At which strain along [11-20] under uniaxial stress does the volume per atom of HfSe2 (CdI2 type) reach 24.02 Å³, within 0.01 Å³? This section answers the question with PBE+D3(BJ) calculations in GPAW. Calculations are available at -1.5, -1, -0.5 and 0 % and at no other settings.

A first calculation at 0 % yields 24.18 Å³.

At this point the value is too high. It is known that stretching a crystal usually gives it more volume, so the search moves to −0.5 %. The result there is 24.10 Å³.

Following a straight line through the last two points, the target should lie near −1.00 %. So the next run is at −1 %, the closest setting, and gives 24.02 Å³.

This is within the tolerance, so the search ends after three runs.